Finding the biaxial strain in the (0001) plane that gives BaLiAs (P-6m2) a chosen mean nearest-neighbour distance

We seek the biaxial strain in the (0001) plane at which BaLiAs (P-6m2) has a mean nearest-neighbour distance of 2.9463 Å, to within 0.0050 Å, and we use SevenNet-l3i5 in SevenNet to find it. Our calculations admit no settings other than -2.4, -1.2, 0, +1.2 and +2.4 %.

At +2.4 %, the starting point, the calculation yields 2.9721 Å. So far the value is too high. Given that stretching a crystal usually moves its atoms apart, the search turns to 0 %, where the calculation yields 2.9188 Å. A straight line through the last two runs reaches the target at about +1.2 %. The nearest available setting is +1.2 %, and it gives 2.9453 Å. This lies within the tolerance, and the search ends after three runs.